The question addressed is which pressure brings the mean nearest-neighbour distance of SnSiO4 (P2_1) to 1.7502 Å, within 0.0010 Å. Answers are obtained from SevenNet-0 calculations carried out in SevenNet. Within this study, a crystal can be evaluated at 0, 1.5, 3, 4.5 and 6 GPa only.

Starting at 0 GPa, one obtains 1.7431 Å. The initial calculation was made at an extreme setting and produced a value below the target. This leaves only settings on one side, and the search proceeds to 1.5 GPa, for which the result is 1.7472 Å. A linear estimate from the last two runs places the target near 2.6 GPa. The closest setting available is 3 GPa, which yields 1.7473 Å.

The last step moved in the right direction but not far enough. The next run is therefore made further on, at 6 GPa, and gives 1.7673 Å. Since the target falls between the values obtained at 3 GPa and 6 GPa, an intermediate setting, 4.5 GPa, is chosen next. This yields 1.7499 Å. This agrees with the target of 1.7502 Å within the tolerance, and the search ends after five runs. Exactly 1.7502 Å would, by interpolation between the runs, correspond to a setting of about 4.53 GPa.